Task: find the pressure at which the minimum optical phonon frequency of HfNiSi (half-Heusler) reaches 269 cm⁻¹, within 2 cm⁻¹. Calculations with PET-OMat-S+D3(BJ) in UPET answer this. Runs are possible only at 0, 4, 8 and 16 GPa.

The first run, at 0 GPa, gives 252 cm⁻¹. Already at an end of the range, the first run gave a value that is too low. That leaves settings on one side only. Next is 8 GPa, which gives 270 cm⁻¹. Here the search ends, since the result is within the tolerance. Between the runs, exactly 269 cm⁻¹ would fall near 7.56 GPa.